The question was at which share of Nb replaced by Ta the transverse speed of sound of Nb6HgSn (Pm-3) reaches 1.61 km/s, within 0.02 km/s. We answered it with SevenNet-l3i5 calculations in SevenNet. Runs were only possible at 33.3, 50, 83.3 and 100 %.

A first run was made at 50 % and gave 1.76 km/s. Too high. With only one point the direction was unclear, so we ran a second calculation at 100 %, which gave 1.51 km/s. From a linear estimate through the last two runs, the target lay at about 80 %. We ran the nearest available setting, 83.3 %, and got 1.60 km/s. The value was within the tolerance, so we stopped after three runs.

The runs described above are collected in the following table, in the order they were made.

| share replaced (%) | transverse speed of sound (km/s) |
|---|---|
| 50 | 1.76 |
| 100 | 1.51 |
| 83.3 | 1.60 |